The target is an elastic constant C13 of 32.9 GPa for InBSbP (R3m), within 0.6 GPa. The corresponding biaxial strain in the (0001) plane is located by a sequence of PBEsol calculations in Quantum ESPRESSO 7.5. Runs can be performed at -1.5, 0, +1.5 and +3 % and at no other settings.

A first calculation at 0 % gives 36.6 GPa. As the result is too high and its dependence on the setting is not yet known, a second run follows at +1.5 %, which yields 32.6 GPa.

With this result inside the tolerance, the search ends. From interpolation between the calculated points, a value of exactly 32.9 GPa corresponds to about +1.39 %.